Here the aim is to adjust the strain along [001] under uniaxial stress until the volume per atom of NiSi2 (fluorite) comes within 0.005 Å³ of 13.068 Å³. Each run is a calculation with PBEsol in VASP 6.6.1. It should be kept in mind that runs are possible at 0, +1.2, +2.4 and +3.6 % and at no other settings.

The first run, at +3.6 %, gives 13.136 Å³. The value so far is too high. We know that stretching a crystal usually gives it more volume, so the next setting to try is +1.2 %. It gives 13.070 Å³. Since this value is close enough to the target of 13.068 Å³, the search is complete. It took two runs.